The search is for a crystal among 10 films with (10-10) faces whose density of states near the Fermi level is 1.14 states/eV per atom within 0.05 states/eV per atom. Calculations with PBEsol in Quantum ESPRESSO are done for one candidate at a time.

Values of mean nearest-neighbour distance known from earlier calculations are listed below for each candidate:

```
candidate        crystal structure                    film  mean nearest-neighbour distance (Å)
Nb2CN(10-10)                  R-3m                   3.6 Å                                2.055
ZrTi(10-10)                  P-3m1                   5.3 Å                                2.713
Sc2In(10-10)                     –  9 Å, Sc at the surface                                2.925
Ta2WN3(10-10)                P-62m                  17.9 Å                                2.029
Pd(10-10)                 P6_3/mmc                   9.5 Å                                2.691
Zr2NbN3(10-10)               P-3m1                   8.3 Å                                2.115
TiSe(10-10)              NiAs type                  11.6 Å                                2.511
Ru(10-10)                      hcp                  11.7 Å                                2.608
Zr2HfCN2(10-10)              P-3m1                  11.2 Å                                2.171
CsZrBr3(10-10)            P6_3/mmc                   6.9 Å                                2.922
```

For films with (10-10) faces, earlier results show that a larger mean nearest-neighbour distance mostly goes with a higher density of states near the Fermi level. This was used to guide the choice. The search begins with Zr2HfCN2(10-10). Its density of states near the Fermi level comes out as 0.33 states/eV per atom. Too low a value is obtained, so the search moves to a larger mean nearest-neighbour distance. Pd(10-10), at 2.691 Å, gives 2.15 states/eV per atom. To bring the result down, TiSe(10-10) was tried, having a smaller mean nearest-neighbour distance of 2.511 Å. It gives 0.92 states/eV per atom. A straight line through the last two results puts the target at a mean nearest-neighbour distance of about 2.543 Å. Of the remaining candidates, Ru(10-10) comes nearest (2.608 Å), and it gives 1.12 states/eV per atom. This crystal is thus the one that was sought, found after four runs.